This brief records a search for the biaxial strain in the (0001) plane that brings the in-plane stress of MoN (P6_3mc) to 5.734 GPa, to within 0.600 GPa, using PBE as implemented in VASP. The admissible settings are limited to -1, -0.5, +0.5 and +1 %.

A first calculation is made at −0.5 %, with the result −2.971 GPa. At this stage the result is too low. It is known that more stretching needs more tensile stress. The search therefore moves to +1 %, where the value is 5.427 GPa. The target is thereby reached within the tolerance, which ends the search after a total of two runs.